The Young's modulus of crystals that contain zinc: a search for a set value

Which of 10 crystals that contain zinc has a Young's modulus of 20 GPa, within 4 GPa? We calculate the Young's modulus for one candidate at a time, with SevenNet-0 in SevenNet. We already have the volume per atom for all candidates from earlier calculations. They are listed below.

```
candidate,volume per atom (Å³)
BaCaLi2Zn2 (Amm2),26.0
ZnInNiSb (P3m1),19.6
ZnCd2O3 (P-6m2),14.8
Zn2TeSe (Pmn2_1),26.5
ZnBeS2 (R-3m),14.4
MnZnNiRh (Pmmm),13.2
MgZn2Cd3O6 (Cm),14.5
Zn2Al3InO8 (R-3m),10.6
Zn3In2GeO8 (Cm),12.3
ScZn2Ge (P4/mmm),16.9
```

Among crystals that contain zinc, a larger volume per atom mostly goes with a lower Young's modulus. Earlier results show this. It guides our choice.

We begin with ZnCd2O3 and obtain 69 GPa. This lies above the target. So we move to a larger volume per atom. ZnInNiSb has 19.6 Å³ and gives 37 GPa. This is too high. So we pick a crystal with a larger volume per atom: BaCaLi2Zn2, with 26.0 Å³. It gives 18 GPa. This crystal meets the target of 20 GPa. The search ends after three runs.